## Density of Si4Ge3Sn3 (Imm2) as a function of biaxial strain in the (001) plane

The aim was to find the biaxial strain in the (001) plane at which the density of Si4Ge3Sn3 (Imm2) reached 4.547 g/cm³, within 0.007 g/cm³. This was answered with PBEsol calculations in SIESTA 5.4.2. No runs were possible between or beyond the listed settings, which were -1.5, -0.75, 0, +0.75 and +1.5 %.

The search began at +1.5 %, which gave 4.440 g/cm³. With the value so far too low, the search moved to the side indicated by the physics, because stretching a crystal usually lowers its density. The run at +0.75 % gave 4.476 g/cm³. The last two runs, joined by a straight line, met the target near -0.73 %. The next run used -0.75 %, as near as was available, and gave 4.551 g/cm³. With this the target was reached within the tolerance. The search took three runs in total.